This entry determines, by calculations with vdW-DF-C09 in SIESTA 5.4.2, the pressure that brings the band gap of AlB3N4 (Pmm2) to 2.436 eV within 0.020 eV. The crystal structures had previously been relaxed with PBE+D3(BJ). The available runs are limited to the settings 0, 1.5, 3 and 4.5 GPa.

The first calculation, at 4.5 GPa, yields 2.111 eV.

The search began at the end of the range. That first value was too low. So the remaining settings all lie on one side. Next comes 1.5 GPa, which gives 2.308 eV.

A straight line through the last two runs reaches the target at about -0.4 GPa. The nearest available setting, 0 GPa, gives 2.443 eV.

This falls within the tolerance of the target, so the search ends.